An elastic constant C33 of 103.9 GPa, to within 3.0 GPa, is sought among 10 crystals that contain mercury. Each candidate in turn is calculated with MACE-MPA-0+D3(BJ) in MACE. For each candidate, the volume per atom is already known from previous calculations and is tabulated below.

```
candidate    structure  volume per atom (Å³)
Zn3Cd2HgSe6       P3m1                  25.8
Zn3Be2HgS6        P3m1                  18.6
ZnHg4Te5         I-4m2                  33.9
Mg2Zn3HgS6        P3m1                  21.5
Hg2PbI6            R3m                  37.2
HgZnTe2            R3m                  31.8
ZnHgSe2            R3m                  26.0
CdHgSeS           P3m1                  27.4
Li2HgSiTe4       I-42m                  29.5
ZnHgSe2         P6_3mc                  26.0
```

Among crystals that contain mercury, a larger volume per atom has mostly gone with a lower elastic constant C33 in earlier results, and the choice of candidates is guided by this.

1. For ZnHgSe2 (R3m), the first candidate, the elastic constant C33 comes out at 96.5 GPa.
2. The result is below the target, which points to a crystal with a smaller volume per atom. Zn3Cd2HgSe6, whose volume per atom is 25.8 Å³, gives 105.4 GPa.

The search therefore ends here, after two runs, with this crystal as the answer.